The task is to find the thickness of a film with (010) faces at which the electron affinity of ZnSiN2 (Pna2_1) reaches 3.45 eV, within 0.01 eV, using LDA calculations in SIESTA 5.4.2. Relaxation of the crystal structures had been done beforehand with PBEsol. The available settings were limited to 6.2, 9.4, 12.5 and 15.6 Å.

A first run is made at 9.4 Å and gives 3.52 eV.

A second run at 15.6 Å is needed, because the value is too high and one point alone does not show the direction. It gives 3.40 eV.

Since the results at 9.4 Å and 15.6 Å bracket the target, 12.5 Å is tried next and gives 3.44 eV.

With this value inside the tolerance, the search stops after three runs.

The table that follows gives every run in the sequence in which it was carried out.

```
thickness (Å)  electron affinity (eV)
9.4                              3.52
15.6                             3.40
12.5                             3.44
```